**Screening of films with (100) faces by ionisation energy**

Which of 10 films with (100) faces has an ionisation energy of 7.7 eV, within 0.1 eV? The ionisation energy is calculated with PBEsol in SIESTA 5.4.2, one candidate at a time. Earlier calculations give the mean nearest-neighbour distance of all candidates. They are collected in the following table.

| candidate | crystal structure | film | mean nearest-neighbour distance (Å) |
|---|---|---|---|
| VBS4(100) | I-4 | 10.1 Å | 1.9611 |
| ZrO2(100) | P4_2/nmc | 7.2 Å | 2.0141 |
| Cd2TeSe(100) | P4/nmm | 4.2 Å | 2.6991 |
| SnO2(100) | Pbcn | 4.8 Å | 2.0045 |
| NaYBi(100) | I4/mmm | 4.8 Å | 3.1004 |
| HfO2(100) | – | 9 Å, Hf at the surface | 2.0495 |
| SiO2(100) | rutile | 4.2 Å | 1.7084 |
| TiO2(100) | P4_2/mnm | 6.9 Å | 1.8712 |
| ZrHfO4(100) | I-4m2 | 8.1 Å | 1.9899 |
| Li4AgCl5(100) | I4/mmm | 3.7 Å | 2.3926 |

Among films with (100) faces, earlier results indicate that a larger mean nearest-neighbour distance mostly goes with a lower ionisation energy. The choice of candidates was guided by this.

The search begins with NaYBi(100), which gives 2.3 eV. Since the result is too low, VBS4(100) follows, its mean nearest-neighbour distance being smaller at 1.9611 Å. It gives 5.2 eV. Too low. Next is SiO2(100), whose mean nearest-neighbour distance is smaller (1.7084 Å). Result: 8.8 eV. From a straight line through the latest two points, a mean nearest-neighbour distance of about 1.7856 Å is expected. TiO2(100) (1.8712 Å) is calculated next: 7.7 eV. With this result the search ends, since this crystal is the one being looked for.